The question here is at which pressure the mean nearest-neighbour distance of ZrNb5N6 (R32) reaches 2.1791 Å, within 0.0006 Å. We'll answer it with PBEsol calculations in VASP 6.6.1. We can only run it at 0, 1.5, 3 and 6 GPa, so those are the settings to pick from.

At 0 GPa, the result is 2.1822 Å. So far the result is too high. The physics helps here: pressure usually brings the atoms closer together. Following that, we pick 3 GPa, which comes out at 2.1759 Å. From a straight line through the last two runs, the target should be around 1.5 GPa. We run at 1.5 GPa, the nearest available setting, and get 2.1790 Å. So we're within the tolerance, and that ends the search.